Finding the strain along [0001] under uniaxial stress that gives YSc2N3 (P-3m1) its target uniaxial stress

The question for YSc2N3 (P-3m1) is at which strain along [0001] under uniaxial stress its uniaxial stress reaches −7.202 GPa, within 0.800 GPa. We are answering it with r2SCAN calculations in the unnamed code. Runs are only possible at -2, -1, +1 and +2 %.

We started at +2 % and got 7.600 GPa. So far the result is too high. Since more stretching needs more tensile stress, we moved to −1 % next, and that gave −3.760 GPa.

Drawing a straight line through the last two results puts the target near −1.9 %. We ran the closest available setting, −2 %, and got −7.483 GPa. This meets the target of −7.202 GPa within the tolerance, and the search is finished.